The aim is to find the biaxial strain in the (0001) plane at which Li4NCl (R-3m) has a strain normal to the plane of 0.41 %, to within 0.04 %. Calculations were carried out with PET-OMat-S in UPET 0.3.1. Runs can be carried out at -1, -0.5, +0.5 and +1 % and at no other settings.

Starting at +1 %, the calculation returns -0.40 %. The result up to this point is too low. Given that a crystal that is stretched in a plane usually gets thinner across it, the setting +0.5 % is taken next, and it gives -0.20 %. A straight line through the last two runs reaches the target at about -1.02 %. The nearest available setting, -1 %, gives 0.41 %. This value meets the target within the tolerance, and the search is therefore complete.